This search looks for the biaxial strain in the (010) plane that brings the band gap of BN (Fmm2) to 3.09 eV (tolerance 0.01 eV). Calculations use rev-vdW-DF2 in VASP. The available settings are limited to 0, +1.5, +3 and +4.5 %, and the answer must be sought among these.

Run 1 at 0 % gives 3.35 eV.

Since the first run already used an extreme setting and its value was too high, the search can only move one way. +3 % is next and gives 3.18 eV.

Drawing a straight line through the last two points puts the target near +4.6 %. So next is +4.5 %: 3.09 eV.

Close enough to 3.09 eV, so we're done.